## What pressure gives NiSi2 (fluorite) the bulk modulus we are after

You wanted to know what pressure brings the bulk modulus of NiSi2 (fluorite) to 215 GPa, give or take 4 GPa. I ran PBEsol calculations in VASP 6.6.1 to find out. I should mention that I'm limited to 0, 4, 8, 12 and 16 GPa, and runs at any other setting aren't possible.

At 0 GPa, the starting point, the result was 158 GPa. The first run used a setting at one end of the range, and its result was too low. That leaves only the settings on one side, so I tried 8 GPa next, which gave 195 GPa. A linear estimate from the last two points puts the target at roughly 12.3 GPa, so the next run was at 12 GPa, the closest available setting, giving 214 GPa. That falls within the tolerance, so no further runs were needed.